**Searching crystals of two elements for a given longitudinal speed of sound**

The longitudinal speed of sound is to be 7.337 km/s, within 0.200 km/s, for one of 12 crystals of two elements. Candidates are calculated singly with PET-OMat-S, using UPET.

The candidates and their mean nearest-neighbour distances, as found in earlier calculations, are given in the table.

```
candidate	mean nearest-neighbour distance (Å)
Al2Ru (Pnma)	2.58
SiC (P6_3mc)	1.89
FePd3 (Cu3Au type)	2.75
Mn2Ir7 (P-31m)	2.66
Ge3C (P6_3mc)	2.14
GaN (zinc blende)	1.97
ReO3 (ReO3 type)	1.90
Mn2Al (I4/mmm)	2.41
TiRe2 (P6_3/mmc)	2.70
PdIr (P4/mmm)	2.75
MnPd4 (I4/mmm)	2.71
Mn5Sn3 (P6_3/mcm)	2.66
```

Among crystals of two elements, a larger mean nearest-neighbour distance has mostly gone with a lower longitudinal speed of sound in earlier results, and we use this to choose.

Candidate 1 is Mn5Sn3, with a longitudinal speed of sound of 3.636 km/s.

Too low. We therefore take Ge3C, whose mean nearest-neighbour distance is smaller (2.14 Å), and obtain 5.105 km/s.

The value is too low. Moving to a smaller mean nearest-neighbour distance, SiC (1.89 Å) gives 12.037 km/s.

The linear estimate for the mean nearest-neighbour distance is about 2.06 Å. The nearest candidate left is GaN (1.97 Å), giving 7.204 km/s.

We have found the crystal matching 7.337 km/s, after four runs.